The share of Ta replaced by V that gives TaN (WC type) a chosen transverse speed of sound

At which share of Ta replaced by V does TaN (WC type) have a transverse speed of sound of 4.99 km/s, to within 0.10 km/s? We address this with HSE06 calculations in the unnamed code. The set of possible settings was limited to 0, 33.3, 66.7 and 100 %.

A first calculation at 66.7 % returns 5.27 km/s. The value is too high. A single run cannot show the trend, so we also run at 100 %. That gives 6.80 km/s. That step led away from the target. So the next setting is 33.3 %, in the opposite direction. The result is 4.61 km/s. Neither 33.3 % nor 66.7 % gives a result within the tolerance. Their results lie on opposite sides of the target of 4.99 km/s. The closest value is 5.27 km/s, from 66.7 %. Linear interpolation between them gives approximately 53 %.